Search over biaxial strain in the (001) plane for a prescribed minimum direct gap of AlGa2InO6 (Cm)

Target: minimum direct gap of AlGa2InO6 (Cm) equal to 2.24 eV, tolerance 0.02 eV. Variable: biaxial strain in the (001) plane. Method: PBE. Program: GPAW. Atomic positions and cell parameters were taken from a preceding PBEsol relaxation. Runs are available only at the following settings: -1.6, -0.8, 0, +0.8 and +1.6 %.

First run: setting 0 %, result 2.48 eV. Since the value exceeds the target and a single point gives no slope, a run at -0.8 % follows. Result: 2.58 eV. The last two results, joined by a straight line, put the target near +1.92 %. The run is made at +1.6 %, the closest available setting, and gives 2.24 eV. The tolerance is met. No further runs are made.